### Setting the lattice parameter c of In3AsP2 (Cm) by share of In replaced by Ru

The aim here is to find the share of In replaced by Ru at which In3AsP2 (Cm) has a lattice parameter c of 10.12 Å, give or take 0.01 Å. Each run uses PET-OMat-S in UPET. For this, the options are 0, 5.56, 8.33 and 16.67 %, with nothing outside that list.

The first run, at 8.33 %, gives 10.08 Å. The result falls short of the target. To see which way to go, a second run at 16.67 % follows, giving 9.88 Å. Using a straight line through the two latest runs, the estimate is about 6.7 %. The nearest setting available is 5.56 %. Result: 10.11 Å. That falls within tolerance, which finishes the search in three runs.